Here the aim was an electronic permittivity of 6.205, within 0.100, among 10 crystals of space group I4mm that contain oxygen. Each candidate was calculated in turn at the PBE+D3(BJ) level in VASP.

Earlier calculations provide the band gap for every candidate, as given below.

| candidate | band gap (eV) |
|---|---|
| Bi4BrCl3O4 | 2.473 |
| BiSb3Br4O4 | 1.564 |
| ZnSn3O4 | 1.259 |
| MgSnO2 | 1.882 |
| MgSn2PbO4 | 1.691 |
| YBiTeO2 | 0.922 |
| Mg2SnPbO4 | 1.369 |
| Bi4Br3ClO4 | 2.244 |
| LaY3I4O4 | 3.401 |
| Mg3PbO4 | 2.649 |

Earlier results for crystals of space group I4mm that contain oxygen show that those with a larger band gap mostly have a lower electronic permittivity, and this trend guided the choice of candidates.

The first candidate, ZnSn3O4, gives an electronic permittivity of 7.467. With the value above the target, we turned to BiSb3Br4O4, whose band gap is larger at 1.564 eV, giving 7.178. From the last two results, a straight line meets the target at a band gap of roughly 2.591 eV. Among those left, Mg3PbO4 is nearest with 2.649 eV, and its result is 3.892. Assuming a linear relation between the last two points, the target corresponds to a band gap of roughly 1.885 eV. Among the candidates left, MgSnO2 is closest at 1.882 eV, and it yields 4.265. Being too low, the value calls for a smaller band gap. For MgSn2PbO4, with 1.691 eV, the result is 6.272. No other candidates were needed, because this crystal meets the target of 6.205 within the tolerance.